A search among crystals of space group P-3m1 for a wanted minimum direct gap

We seek, among 13 crystals of space group P-3m1, a crystal with a minimum direct gap of 1.04 eV. A deviation of 0.07 eV is accepted. Each candidate is calculated separately with rev-vdW-DF2, using VASP. The table below gives the volume per atom of each candidate, taken from earlier calculations.

| candidate | volume per atom (Å³) |
|---|---|
| Mg2Sb2O5 | 13.1 |
| Mg2In2Te2S3 | 26.3 |
| Al2SeS2 | 22.4 |
| Mg3H4O5 | 8.3 |
| ZrPtS4 | 20.4 |
| WMoO4 | 11.5 |
| Zn3H4O5 | 8.6 |
| PbBi4Te7 | 34.7 |
| Y2Ge2Te5 | 30.9 |
| GeSnS4 | 21.4 |
| Ga4TeSe3 | 26.4 |
| AlBN2 | 12.4 |
| Sc2CdSnO6 | 13.1 |

Earlier results suggest a rule that holds for crystals of space group P-3m1. Where the volume per atom is larger, the minimum direct gap is mostly smaller. We follow this rule in choosing candidates.

The first candidate is Mg2Sb2O5. Its minimum direct gap comes out as 1.56 eV. The value is too high. A larger volume per atom is called for, so ZrPtS4 comes next (20.4 Å³). The result is 1.03 eV. The result matches the target of 1.04 eV. This crystal is the one sought.